The aim is to find, among 13 crystals of four elements, one with an effective electron mass of 1.06 mₑ, within 0.08 mₑ. Candidates are calculated one at a time with PBEsol in CP2K 2026.2. The table below lists the minimum direct gap of each candidate, taken from earlier calculations.

```
candidate           minimum direct gap (eV)
Si2GeSnO8 (Pmmm)                        1.8
K4HfCO6 (Imm2)                          3.5
ScAl2GaN4 (Cm)                          3.1
KZr2AlO6 (Amm2)                         3.5
La2LuY3O9 (P3m1)                        4.0
ScAl2InO6 (P-3m1)                       3.1
LuSc2AlO6 (P-6m2)                       3.5
Zr2HfTiO8 (R-3m)                        2.1
LaYTa2O8 (P2)                           4.2
AlInCdO4 (R3m)                          1.1
AlIn2BN4 (Cm)                           0.7
TaVP2O10 (Amm2)                         2.0
Na2TaNbO6 (P4/mmm)                      2.0
```

Guiding the choice here is a trend from earlier results for crystals of four elements, in which a larger minimum direct gap mostly comes with a larger effective electron mass.

First, ScAl2GaN4 is calculated, giving 0.28 mₑ. Since the result is too low, LaYTa2O8 is chosen for its larger minimum direct gap (4.2 eV). It gives 1.61 mₑ. Too high. Next comes K4HfCO6, whose minimum direct gap is smaller at 3.5 eV, and it gives 0.56 mₑ. Using a straight line through the last two results, the target minimum direct gap is about 3.8 eV. Among the remaining candidates La2LuY3O9 is closest, at 4.0 eV, and yields 0.89 mₑ. After four runs, no crystal matching the target of 1.06 mₑ was found. The results and the search rule place the required minimum direct gap between 4.0 eV and 4.2 eV. No remaining candidate lies in this interval. Closest so far: La2LuY3O9, with 0.89 mₑ.